The question now is which of 8 crystals of four elements has an effective hole mass of 1.725 mₑ, to within 0.060 mₑ. I calculate the effective hole mass with PBEsol in VASP 6.6.1, one candidate at a time. I start from the band gap of the candidates, which is known from earlier calculations:

| candidate | band gap (eV) |
|---|---|
| Zr3HfZn4O12 (R3) | 3.634 |
| CaAlSbO (P6_3mc) | 1.290 |
| SrLiIn3P4 (P-43m) | 0.413 |
| BaSc2ZrO6 (I-42m) | 2.993 |
| GaIn4BP6 (Cm) | 0.415 |
| Rb2SnPbI6 (P4/mmm) | 0.559 |
| Cd4Te2SeS (Cm) | 0.399 |
| AlGa3Ag4Te8 (C2) | 0.419 |

For crystals of four elements, I know from earlier results that the effective hole mass mostly rises with the band gap. Where I need a larger effective hole mass, I pick a candidate whose band gap is larger. To begin, I calculate CaAlSbO and obtain an effective hole mass of 0.290 mₑ. The result is too low. The next candidate should have a larger band gap, so I take BaSc2ZrO6, with 2.993 eV, and obtain 1.103 mₑ. The value falls short, so I look for a larger band gap and pick Zr3HfZn4O12, at 3.634 eV. Its result is 2.815 mₑ. Let me sum up where the search stands after three runs. Judging by the results and the rule I followed, the band gap I need lies between 2.993 eV and 3.634 eV. No candidate left untried has a band gap in that window. The best I found was 1.103 mₑ, for BaSc2ZrO6.